In this exercise we look for the biaxial strain in the (0001) plane at which LaCl3 (P6_3/m) has a minimum direct gap of 4.040 eV, within 0.004 eV. The calculations are done with PBEsol in Quantum ESPRESSO 7.5. Only the settings -4.5, -3, -1.5 and 0 % are open to calculation, so the search proceeds over this list alone.

The first run, at 0 %, gives 4.002 eV. The first run sat at the very edge of the available settings, and its value came out too low. That leaves only one direction in which to move, so the next run uses -1.5 %. The result is 4.039 eV. This falls within the tolerance, and with it the search ends after two runs in all.